Among 9 crystals of space group P3m1, one was sought with a lattice parameter a of 4.0511 Å, within 0.0400 Å. The PBE+D3 calculations, run in GPAW, took one candidate at a time. The known mean atomic mass of the candidates is shown in the following table.

| candidate | mean atomic mass (u) |
|---|---|
| SnSeS | 76.58 |
| Ga4PN3 | 43.99 |
| Al4PN3 | 22.62 |
| In4PN3 | 66.53 |
| In2AsP | 83.88 |
| Ga4Se3S | 68.48 |
| ZnSiN2 | 30.37 |
| Al2BiAs | 84.47 |
| InAgAu3 | 162.72 |

The choice of candidates drew on a pattern seen earlier in crystals of space group P3m1: where the mean atomic mass was higher, the lattice parameter a was mostly larger as well.

1. The search began with Ga4PN3, which gave 3.3773 Å.
2. The value was too low, pointing to a higher mean atomic mass. The next candidate, Al2BiAs with 84.47 u, gave 4.2543 Å.
3. A linear estimate from the last two results pointed to a mean atomic mass of roughly 75.09 u. The closest candidate left was SnSeS (76.58 u), which gave 3.7653 Å.
4. The result fell short, so a crystal with a higher mean atomic mass came next. In2AsP, at 83.88 u, gave 4.2448 Å.

The search ended without a match. Judging by the results so far and the rule that had guided the search, the crystal we wanted should have had a mean atomic mass between 76.58 u and 83.88 u, yet none of the untried candidates fell in that range. The closest result, after four runs, was that of In2AsP, at 4.2448 Å.